The aim of this search is a transverse speed of sound of 1.90 km/s within 0.04 km/s among 13 crystals that contain tellurium. The transverse speed of sound of each candidate was calculated individually with PET-OMat-S in UPET.

The table below gives the known mean atomic mass for every candidate.

| candidate | structure | mean atomic mass (u) |
|---|---|---|
| Ge2PbTe2Se | Cm | 114.4 |
| SrHfSb2Te2 | P4mm | 127.5 |
| Mg5TeS4 | I-4m2 | 37.7 |
| LiInTe2 | R3m | 94.2 |
| B2Te5 | I4/m | 94.2 |
| Ge4Te2SeS | P2/m | 82.1 |
| Zn2TeSe | P3m1 | 84.3 |
| MnFeTe2 | P-3m1 | 91.5 |
| MgMnTe2 | R3m | 83.6 |
| HgTe | wurtzite | 164.1 |
| CoCu2SnTe4 | C2 | 101.9 |
| MnTe | rock salt | 91.3 |
| Zn2HgTe3 | P1 | 119.0 |

In earlier results for crystals that contain tellurium, the ones whose mean atomic mass is higher mostly have a transverse speed of sound that is lower. This trend, which I apply only within crystals that contain tellurium, guided the choice. The transverse speed of sound of SrHfSb2Te2, the first candidate, is 1.75 km/s. Because this is too low, I picked Zn2HgTe3 next, with a lower mean atomic mass (119.0 u). The calculation yields 1.60 km/s. Against the rule of thumb, Zn2HgTe3 moved the result away from the target. The mean atomic mass evidently does not determine the outcome alone, and the search continued. Since the result falls short of the target, the next candidate has a lower mean atomic mass. I took CoCu2SnTe4 (101.9 u) and obtained 1.64 km/s. To raise the result, I turned to Zn2TeSe, which has a lower mean atomic mass of 84.3 u. Its result is 2.07 km/s. Drawing a straight line through the two most recent results gives a mean atomic mass of roughly 91.3 u. I therefore calculated MnTe (91.3 u), the nearest candidate left, and obtained 1.89 km/s. This crystal is therefore the one I was looking for.